I looked for the biaxial strain in the (010) plane at which V2SeS (Pmmn) has a mean nearest-neighbour distance of 2.349 Å, within 0.001 Å. The runs used PET-OMAD-S in UPET 0.3.1. Keep in mind that the settings are limited to -1.6, -0.8, 0, +0.8 and +1.6 %.

I started at 0 %. That gave 2.344 Å. We are too low at this point. It is known that stretching a crystal usually moves its atoms apart. That points to +0.8 %, which gives 2.346 Å. Drawing a straight line through the last two points gives about +2.00 %. The closest I could run was +1.6 %, which gave 2.349 Å. This lies within the tolerance of the target. The search took three runs.